Data on crystals that contain copper: selection by transverse speed of sound

Which of 12 crystals that contain copper has a transverse speed of sound of 1.80 km/s, within 0.08 km/s? The transverse speed of sound is calculated for one candidate at a time, with MACE-MPA-0 in MACE 0.3.16.

The following table gives the known mean atomic mass of each candidate.

```
candidate	structure	mean atomic mass (u)
Co2Ni3Cu	Cm	59.58
Cu3AgO2	R-3m	55.08
InCuAu2Sn4	P2/m	130.89
Ti2MnAl2FeCu2	P-4m2	48.45
Ti4CuPd	P4/mmm	60.24
CoCu2AuSn4	P2/m	107.23
MgZnCu2O4	Pmmm	35.10
Ta2NbCo2Cu	I4/mmm	106.04
InCuAgAu	Pmm2	120.80
Al2CoCu	Heusler	44.11
Ti2AlCu	Pmmm	46.57
Al6Cu5Ag	Pmmm	48.96
```

A trend known from earlier results for crystals that contain copper was used: a higher mean atomic mass mostly goes with a lower transverse speed of sound.

First, Ti4CuPd is calculated, giving a transverse speed of sound of 1.90 km/s. Since the value is too high, a candidate with a higher mean atomic mass is chosen. Ta2NbCo2Cu (106.04 u) gives 2.04 km/s. The result for Ta2NbCo2Cu has moved away from the target, against the rule of thumb, so the mean atomic mass is not all that counts. The search is continued. With the result too high, InCuAgAu is taken next, as its mean atomic mass of 120.80 u is higher. It gives 1.31 km/s. A straight line through the last two results puts the target at a mean atomic mass of about 110.89 u. Of the remaining candidates, CoCu2AuSn4 comes closest with 107.23 u, and it gives 1.82 km/s. The target 1.80 km/s is thereby met, so this crystal was taken as the one looked for.